## Adjustment of the band gap of CeO2 (fluorite) by biaxial strain in the (111) plane

The question addressed here is what biaxial strain in the (111) plane gives CeO2 (fluorite) a band gap of 1.914 eV, within 0.004 eV. It is answered by a sequence of PBEsol calculations in VASP 6.6.1. Calculations are available only at the following settings: -2, -1, 0, +1 and +2 %.

The initial setting is 0 %, and the corresponding result is 1.961 eV.

This is above the target. Since a single run does not show which direction to take, a second run is made at +1 %. It gives 1.934 eV.

A straight line through the last two runs reaches the target at about +1.7 %. The nearest available setting is +2 %, which gives 1.912 eV.

With this result inside the tolerance, the search is complete after three runs.

Each of the preceding runs appears below, listed in the order of calculation.

| strain (%) | band gap (eV) |
|---|---|
| 0 | 1.961 |
| 1 | 1.934 |
| 2 | 1.912 |